Here we have 11 crystals that contain nickel, and we want the one whose elastic constant C33 is 80.4 GPa, give or take 8.0 GPa. The elastic constant C33 of each candidate gets calculated with PET-OMat-S in UPET, one after the other. Earlier calculations have the volume per atom for all the candidates, listed below.

| candidate | volume per atom (Å³) |
|---|---|
| AlNi2SbO6 (R3) | 10.27 |
| CoNiRu2 (R-3m) | 12.44 |
| CeNi2SiGe (I4mm) | 16.07 |
| CdNiSe2 (R3m) | 23.76 |
| Al5NiPt (R3m) | 14.95 |
| Ni3Sn2PCl (R3m) | 16.85 |
| In2Ni3PBr (R3m) | 17.19 |
| Zr2NiPd (P4/mmm) | 17.57 |
| Al3NiAgIr (P4mm) | 14.12 |
| NiPdGe (P6_3/mmc) | 13.82 |
| TiAlCoNi (P4mm) | 12.74 |

Earlier results for crystals that contain nickel show that those with a larger volume per atom mostly have a lower elastic constant C33, so we use that to choose. The search opens with AlNi2SbO6, with an elastic constant C33 of 315.9 GPa. That is too high, so a crystal with a larger volume per atom comes next: Zr2NiPd, with a volume per atom of 17.57 Å³. It gives 167.8 GPa. The value is too high. A crystal with a larger volume per atom is taken next, CdNiSe2 (23.76 Å³), and gives 81.5 GPa. Here we have it: this crystal is the one we wanted.